In this example we want to find the strain along [010] under uniaxial stress at which the uniaxial stress of Ca2RuO4 (Cmce) comes to −0.740 GPa, within 0.200 GPa. We answer this with calculations using PBEsol in VASP 6.6.1. Only -1.5, -0.75, +0.75 and +1.5 % are available as settings for the runs, and any answer must be chosen from among them.

The first run is made at +1.5 % and gives a value of 1.678 GPa. Since the result so far is too high and since more stretching needs more tensile stress, the sensible next step is +0.75 %. Running it gives 0.845 GPa. From a linear estimate based on the latest two runs, the target should be reached at about −0.68 %. We choose −0.75 % as the nearest setting and obtain −0.863 GPa. The result lies within the tolerance, which means the search is finished. Reaching −0.740 GPa took three runs.

The following table sums up each run discussed so far, starting with the earliest.

```
strain (%)  uniaxial stress (GPa)
1.5                         1.678
0.75                        0.845
−0.75                      −0.863
```